**Searching crystals that contain magnesium for a chosen formation energy**

Among 14 crystals that contain magnesium, we look for one with a formation energy of −0.64 eV/atom, within 0.10 eV/atom. The formation energy is calculated with PBE using VASP 6.6.1, for one candidate after another.

For each candidate, the mean nearest-neighbour distance is known from earlier calculations:

```
candidate,structure,mean nearest-neighbour distance (Å)
Mg4TeSeS2,Pm,2.5234
RbKMg4As2S2,C222,2.5971
Mg5SnO6,C2/m,2.1335
MgSiO3,Pnma,1.8523
Ca2MgCdO4,P3m1,2.1799
Mg3Bi2,P-3m1,2.9918
Ca2MgGe2Pb,P-4m2,3.0073
Mg2Sb3,P-3m1,2.9964
Mg6ZnCd3O10,Pm,2.1645
MgAg2Au,Heusler,2.8574
MgZn6CdO8,Cm,2.0102
Mg5TeS4,I-4m2,2.5101
MgF2,Pa-3,2.0423
Mg2MnB6,C2/m,1.9571
```

Since earlier results for crystals that contain magnesium show that a larger mean nearest-neighbour distance mostly goes with a higher formation energy, we can use the mean nearest-neighbour distance to guide the choice.

Our first choice is MgF2, and its formation energy turns out to be −3.48 eV/atom.

As the value falls short of the target, a crystal with a larger mean nearest-neighbour distance is chosen next. This is Mg2Sb3, at 2.9964 Å, and the result is −0.12 eV/atom.

A linear estimate from the two most recent results suggests a mean nearest-neighbour distance of roughly 2.8487 Å. The closest candidate left is MgAg2Au, at 2.8574 Å, which yields −0.23 eV/atom.

This is too high, so a crystal with a smaller mean nearest-neighbour distance comes next: RbKMg4As2S2, with 2.5971 Å. It gives −0.80 eV/atom.

After four runs, it is worth taking stock. The rule behind the search, together with the values computed so far, places the wanted mean nearest-neighbour distance between 2.5971 Å and 2.8574 Å. None of the candidates left to try has a value in that interval, so the search stops at this point. Of the crystals computed, RbKMg4As2S2 came closest, at −0.80 eV/atom.